Search over 13 crystals that contain magnesium for a formation energy of -1.8468 eV/atom, within 0.1000 eV/atom. One PBEsol calculation per candidate, run in Quantum ESPRESSO 7.5.

The table lists the mean nearest-neighbour distance of each candidate, taken from earlier calculations.

```json
[
  {"candidate": "MgCd2TeS2", "structure": "P3m1", "mean nearest-neighbour distance (Å)": 2.5604},
  {"candidate": "MgZr2Ti", "structure": "P4/mmm", "mean nearest-neighbour distance (Å)": 2.9789},
  {"candidate": "Mg5Hg", "structure": "P2/m", "mean nearest-neighbour distance (Å)": 2.9979},
  {"candidate": "YMgRu", "structure": "Cmcm", "mean nearest-neighbour distance (Å)": 2.7547},
  {"candidate": "BaCaMg4As4", "structure": "P2/m", "mean nearest-neighbour distance (Å)": 2.7554},
  {"candidate": "CaMg3O4", "structure": "Pm-3m", "mean nearest-neighbour distance (Å)": 2.2004},
  {"candidate": "MgZnSeS", "structure": "P3m1", "mean nearest-neighbour distance (Å)": 2.4167},
  {"candidate": "MgZn2Te3", "structure": "P3m1", "mean nearest-neighbour distance (Å)": 2.6519},
  {"candidate": "Na2MgGeO4", "structure": "C2/m", "mean nearest-neighbour distance (Å)": 2.0457},
  {"candidate": "Mg2SiO4", "structure": "P-3m1", "mean nearest-neighbour distance (Å)": 1.7745},
  {"candidate": "Mg5Te4Se", "structure": "I-4", "mean nearest-neighbour distance (Å)": 2.6841},
  {"candidate": "Li6MgCl8", "structure": "Fm-3m", "mean nearest-neighbour distance (Å)": 2.5122},
  {"candidate": "MgZn3Ge4O12", "structure": "C2", "mean nearest-neighbour distance (Å)": 1.8070}
]
```

In earlier results for crystals that contain magnesium, mean nearest-neighbour distance and formation energy mostly rise together: a larger mean nearest-neighbour distance goes with a higher formation energy. The next candidate is chosen on that basis.

Starting with BaCaMg4As4: -0.9310 eV/atom.

To bring the value down, Li6MgCl8 is chosen for its smaller mean nearest-neighbour distance (2.5122 Å). Result: -1.8992 eV/atom.

This crystal is the one that was looked for, and the search ends.